Selection of a crystal with a specified Fermi velocity from crystals of space group P-4m2 that contain carbon

The aim was to identify, among 10 crystals of space group P-4m2 that contain carbon, a crystal whose Fermi velocity equals 3.75 ×10⁵ m/s to within 0.10 ×10⁵ m/s. Calculations at the PBEsol level were run with GPAW for one candidate at a time.

The mean atomic mass, already known for each candidate, is listed in the following table.

```
candidate  mean atomic mass (u)
Sn3C                       92.0
Pb3C                      158.4
TiVC2                      30.7
WSiC2                      59.0
PbC3                       60.8
NbSiC2                     36.3
Si3C                       24.1
MoSiC2                     37.0
HfTaC2                     95.9
TaSiC2                     58.3
```

Among crystals of space group P-4m2 that contain carbon, a higher mean atomic mass has mostly been found together with a higher Fermi velocity in earlier results. The choice of the next candidate is guided by this.

The first candidate was WSiC2, for which a Fermi velocity of 4.08 ×10⁵ m/s was obtained.

A result above the target was obtained, so TaSiC2 was selected, having a lower mean atomic mass of 58.3 u. The calculation gave 4.16 ×10⁵ m/s.

Contrary to the rule of thumb, the result for TaSiC2 departed from the target. The mean atomic mass alone is thus insufficient as a guide, and the search was continued. Since the last result was too high, a candidate with a lower mean atomic mass was taken. For MoSiC2 (37.0 u), 4.01 ×10⁵ m/s was obtained.

The value exceeds the target. Accordingly, TiVC2, whose mean atomic mass is lower at 30.7 u, was calculated next and yielded 3.75 ×10⁵ m/s.

This crystal meets the tolerance and is recorded as the result of the search, which required four runs.